Target: a density of states near the Fermi level of 0.44 states/eV per atom for TiSi (Pnma), within 0.01 states/eV per atom. The setting to vary is the share of Si replaced by Bi. All runs use PBEsol in SIESTA. All structures had first been relaxed with LDA. The search is limited to 0, 6.25, 12.5 and 25 %. Runs cannot be made at any other setting.

At 12.5 %, the first calculation gives 0.46 states/eV per atom.

The result lies above the target. A second setting is needed to see the trend. At 6.25 %, the value is 0.41 states/eV per atom. No available setting reaches 0.44 states/eV per atom within the tolerance. The target lies between the results of 6.25 % and 12.5 %, which are neighbours. Of these, 12.5 % is closer, at 0.46 states/eV per atom. The line joining the two results meets the target at about 10.0 %.